We search 11 crystals of space group Cc for one with an estimated Vickers hardness of 6.24 GPa, allowing 0.50 GPa either way. Each candidate is calculated on its own, with PET-OMat-S in UPET.

From earlier calculations we already know the mean nearest-neighbour distance of each candidate. Here they are:

| candidate | mean nearest-neighbour distance (Å) |
|---|---|
| Al3Sb2As | 2.5608 |
| Ge2SnN4 | 1.8812 |
| Al3As2P | 2.4193 |
| AlGaInSb3 | 2.7205 |
| AlGaInAs3 | 2.5107 |
| Ga2InAsP2 | 2.4396 |
| In3AsP2 | 2.5959 |
| GaIn2AsP2 | 2.4733 |
| AlInBSb3 | 2.4710 |
| Ge2SiN4 | 1.7924 |
| Si3GeC2 | 1.9885 |

To choose well, we use what earlier results show for crystals of space group Cc, namely that a larger mean nearest-neighbour distance mostly comes with a lower estimated Vickers hardness.

Our first candidate, Si3GeC2, gives 17.06 GPa. That is too high, so next we try a crystal with a larger mean nearest-neighbour distance: In3AsP2, whose mean nearest-neighbour distance is 2.5959 Å. It gives 4.49 GPa. A straight line through the last two results puts the target at a mean nearest-neighbour distance of about 2.5113 Å. Of the crystals left, AlGaInAs3 comes nearest, with 2.5107 Å, and it gives 4.93 GPa. Too low. So we look for a smaller mean nearest-neighbour distance and choose Ga2InAsP2, at 2.4396 Å. Its result is 5.83 GPa. With 5.83 GPa for Ga2InAsP2, we have reached the target of 6.24 GPa, after four runs.